A lattice parameter c of 18.664 Å, within 0.010 Å, is targeted for InAgO2 (R-3m) by varying the pressure. All runs were made in VASP 6.6.1 with SCAN. Apart from 0, 4, 8 and 16 GPa, no settings are accessible to the runs.

A first calculation was made at 0 GPa, giving 18.865 Å. The value so far is too high. Since pressure usually shortens the lattice parameters, the next run uses 8 GPa, which gives 18.768 Å.

A linear estimate from the last two runs puts the target at about 16.6 GPa. The closest setting available, 16 GPa, was used and gives 18.657 Å. That lies within the tolerance, and no further runs were needed.